r2SCAN+D3(BJ)-ATM calculations in the unnamed code are used to find the pressure at which the mean nearest-neighbour distance of Zn5Se2S3 (R3m) equals 2.318 Å to within 0.001 Å. Runs are available at 0, 1, 2 and 3 GPa and at no other settings.

A first calculation at 0 GPa returns 2.346 Å. The value obtained so far is too high. Since pressure usually brings the atoms closer together, the next run uses 2 GPa, which gives 2.326 Å. From the last two results, a linear estimate places the target at roughly 2.8 GPa. The run at 3 GPa, the nearest available setting, yields 2.318 Å. The result is close enough to the target of 2.318 Å, and no further runs are needed.